### How we set the mean nearest-neighbour distance of CdTe (zinc blende) by changing the pressure

We used SIESTA with AM05 to work out which pressure gave CdTe (zinc blende) a mean nearest-neighbour distance of 2.797 Å, allowing 0.004 Å either way. Only the settings 0, 1, 2, 3 and 4 GPa are admissible for the calculations.

We started at 0 GPa and got 2.838 Å.

At this point the value was too high. We knew that pressure usually brings the atoms closer together, so we moved to 1 GPa, which gave 2.815 Å.

Going by a straight line through the two latest results, the target sat at roughly 1.8 GPa. The closest setting on offer was 2 GPa, which came out at 2.794 Å.

That landed within the tolerance, which ended the search.